## Crystals of the CdI2 type with a chosen density

Among 10 crystals of the CdI2 type, one is wanted with a density of 7.481 g/cm³, give or take 0.300 g/cm³. The density comes from PET-OMat-S calculations in UPET, run for one candidate at a time.

To guide the choice, the mean atomic mass is known for all candidates:

```
candidate  mean atomic mass (u)
FeCo2                        58
Nb2Si                        71
Ag2F                         78
NbW2                        154
CoNi2                        59
Al2Au                        84
LiAg2                        74
Nb2W                        123
Fe2Pt                       102
Cu2Ir                       106
```

For crystals of the CdI2 type, earlier results point to a simple pattern: the mean atomic mass and the density tend to rise together. A higher mean atomic mass mostly means a higher density, and the choice follows from that. First up is Al2Au, with a result of 8.107 g/cm³. That is too high, so the next candidate has a lower mean atomic mass: Ag2F, with 78 u. It gives 8.403 g/cm³. This does not follow the rule of thumb: Ag2F moves away from the target. Other factors besides the mean atomic mass play a part, so more candidates are tried. Since the result is above the target, a crystal with a lower mean atomic mass comes next. Nb2Si, at 71 u, gives 6.649 g/cm³. A linear estimate from the last two results points to a mean atomic mass of about 74 u. LiAg2, at 74 u, is the nearest of those left, and its result is 7.299 g/cm³. That matches 7.481 g/cm³ within the tolerance, so this crystal is the one sought, found after four runs.